The search covers 8 crystals that contain sulfur, of which one with a minimum direct gap of 2.6 eV, to within 0.1 eV, is required. Each candidate is calculated individually with WC in Quantum ESPRESSO. The geometries were not optimised in this step, having previously been relaxed with LDA. Each candidate is listed below with its mean atomic mass, which does not need to be calculated.

| candidate | mean atomic mass (u) |
|---|---|
| Sr2ZrSnS2O4 (I4/m) | 51 |
| Na2H2SO (Pm) | 16 |
| LiBS2 (P3m1) | 20 |
| MgZn4S5 (R3m) | 45 |
| In2S3 (R-3c) | 65 |
| Sr2ZrHfS2O4 (I4/m) | 57 |
| ZnCd6S7 (I-4m2) | 69 |
| MgHgS2 (R3m) | 72 |

The choice is guided by a trend in earlier results for crystals that contain sulfur: those with a higher mean atomic mass mostly show a smaller minimum direct gap. Sr2ZrSnS2O4 is calculated first and gives 3.0 eV. To lower the result, the search moves to a higher mean atomic mass, selecting Sr2ZrHfS2O4 (57 u). The value obtained is 2.6 eV. The result matches the target of 2.6 eV, so this crystal is the one sought.